A search of crystals that contain tin for a given band gap

We look for a band gap of 2.98 eV, within 0.07 eV, among 10 crystals that contain tin. Each candidate gets its own PBEsol calculation in FLEUR. The crystal structures were relaxed beforehand with PBE.

For guidance, here is the known mean atomic mass of each candidate:

```
candidate	mean atomic mass (u)
CuAuSn2 (P-3m1)	124.48
K2MgSnF6 (C2/m)	33.52
TaSiSnC (Pmm2)	84.94
AgAuPd6Sn4 (P-3m1)	118.18
SnC3 (P-4m2)	38.69
Cu3Au3Sn2 (R-3m)	127.37
ZnCdSnO4 (Pmma)	51.50
BaSrSnPbO6 (I-4)	64.69
Ag3Au3Sn2 (Pm)	143.99
HfTi2SnO8 (Imm2)	43.41
```

Among crystals that contain tin, those with a higher mean atomic mass mostly have a smaller band gap. We use this trend to choose the next candidate.

HfTi2SnO8 is calculated first and gives 1.74 eV. The value falls short. A lower mean atomic mass should help, so K2MgSnF6 (33.52 u) is next. It gives 3.00 eV. Its result meets the target of 2.98 eV. This crystal is the answer.